Aim: find the biaxial strain in the (0001) plane at which W4Se5S3 (P3m1) has a density of 8.748 g/cm³, within 0.030 g/cm³, using PBE+D3(BJ) in VASP. Runs are possible only at -2, -1, 0, +1 and +2 %.

The first run, at −2 %, gives 9.288 g/cm³. The value so far is too high. Since stretching a crystal usually lowers its density, the next run uses −1 %, which gives 9.134 g/cm³. The last step went the right way but not far enough, so the next run goes further, to 0 %: 8.985 g/cm³. A straight line through the last two runs reaches the target at about +1.6 %. The nearest available setting, +2 %, gives 8.697 g/cm³. Since the results at 0 % and +2 % bracket the target, +1 % is tried next and gives 8.839 g/cm³. No setting meets the target 8.748 g/cm³. The neighbouring settings +1 % and +2 % bracket it without either result falling within tolerance, and +2 % comes closest with 8.697 g/cm³. Linear interpolation between them puts the target near +1.6 %.